# Finding a target effective electron mass among crystals that contain sulfur

I am searching 12 crystals that contain sulfur for an effective electron mass of 0.28 mₑ, within 0.02 mₑ, calculating one candidate at a time with LDA in GPAW. The structures are not relaxed at this level. I took them from an r2SCAN+rVV10 relaxation done beforehand. The minimum direct gap for every candidate is known from previous runs. Here they are:

```
candidate	structure	minimum direct gap (eV)
GeSnS4	P-3m1	0.941
Sn4TeSeS2	Pm	0.766
HfPt2SnS8	P2/m	1.053
W2Te3S	Cm	1.001
MgSnP2S6	C2	2.058
Sc2Ge2S5	P-3m1	0.860
In2Ge2S5	P-3m1	0.684
CdSn5S6	Pm	0.724
W2Mo2Se7S	P3m1	0.725
Ge4TeSe2S	Pm	0.787
Pb4TeSeS2	Pm	0.486
Sn4Se3S	Pm	0.862
```

Previous results for crystals that contain sulfur link a larger minimum direct gap with a larger effective electron mass in most cases, and I choose the next candidate with that in mind.

Starting with MgSnP2S6, I get an effective electron mass of 0.83 mₑ. To bring the value down I chose GeSnS4, whose minimum direct gap of 0.941 eV is smaller. Its result is 0.38 mₑ. The linear estimate from the last two results is a minimum direct gap of about 0.693 eV. The closest remaining candidate is In2Ge2S5, at 0.684 eV, which gives 0.29 mₑ. Close enough to 0.28 mₑ. This is the one.